Let's find which pressure brings the Fermi velocity of VWN2 (Pmm2) to 4.07 ×10⁵ m/s, within 0.01 ×10⁵ m/s. The calculations use PBEsol in VASP. The set of possible runs is limited to 0, 2.5, 5 and 10 GPa.

The first run, at 0 GPa, gives 4.02 ×10⁵ m/s. So the opening run was at the edge of the range, and it gave too low a value. There is no room to go further out, which means every remaining candidate is on one side. We take 2.5 GPa next and get 4.06 ×10⁵ m/s. Since this is within the tolerance of the target value, there is no need for another run.